Locating a prescribed mean nearest-neighbour distance within crystals of three elements

Which of 8 crystals of three elements has a mean nearest-neighbour distance of 1.8042 Å, within 0.0300 Å? The mean nearest-neighbour distance is calculated for one candidate at a time with PBEsol in Quantum ESPRESSO 7.5.

We know the mean atomic mass of all candidates beforehand. It is given in the table.

| candidate | mean atomic mass (u) |
|---|---|
| TaPdGe (P4/nmm) | 120.0 |
| AlFe2O4 (spinel) | 29.0 |
| AlPbP (P3m1) | 88.4 |
| InAu3Se2 (Pmma) | 143.9 |
| Ca2Mn3O8 (C2/m) | 28.7 |
| LiAsF6 (R-3) | 24.5 |
| LaNbSe4 (C2/c) | 91.3 |
| BaICl (P4/nmm) | 99.9 |

Among crystals of three elements, a higher mean atomic mass has mostly gone with a larger mean nearest-neighbour distance in earlier results. The search uses this to choose among the candidates.

The search starts with Ca2Mn3O8. The result is 1.9335 Å. Too high a result points to a crystal with a lower mean atomic mass. The choice is LiAsF6, with 24.5 u. It yields 1.8045 Å. This value is close enough to the target of 1.8042 Å. The search among the crystals ends here.